### Finding the biaxial strain in the (0001) plane at which W2TeSe3 (P3m1) reaches a target band gap

The task is to tune the biaxial strain in the (0001) plane for W2TeSe3 (P3m1) until its band gap is 0.768 eV, give or take 0.004 eV. Each run is an LDA calculation in VASP 6.6.1. Runs are possible only at -3, -1.5, 0, +1.5 and +3 %.

At 0 %, the first run gives 0.719 eV.

The result lies below the target. To see which way to move, we run at -1.5 %. The value there is 0.768 eV.

Close enough. The search stops after two runs.